Goal: a Debye temperature of 538.26 K, within 7.00 K, among 9 elemental crystals. Candidates are run singly with vdW-DF-C09 in SIESTA 5.4.2. For each candidate, the mean nearest-neighbour distance is available from earlier calculations. The values are as follows.

```
candidate	mean nearest-neighbour distance (Å)
Si (R-3)	2.3806
Fe (bcc)	2.4216
Si (Cmcm)	2.3601
Rh (fcc)	2.6794
Co (fcc)	2.4534
Pd (fcc)	2.7386
Ir (fcc)	2.7171
Mo (bcc)	2.7182
Si (Ia-3)	2.3586
```

In earlier results for elemental crystals, the mean nearest-neighbour distance and the Debye temperature mostly move in opposite directions. A candidate with a larger mean nearest-neighbour distance is therefore expected to have a lower Debye temperature. First run: Si (R-3), giving 620.70 K. The result is above target. Next is Co, with a larger mean nearest-neighbour distance of 2.4534 Å, giving 537.29 K. That meets the target within the tolerance. This crystal is the one sought, and the search ends here.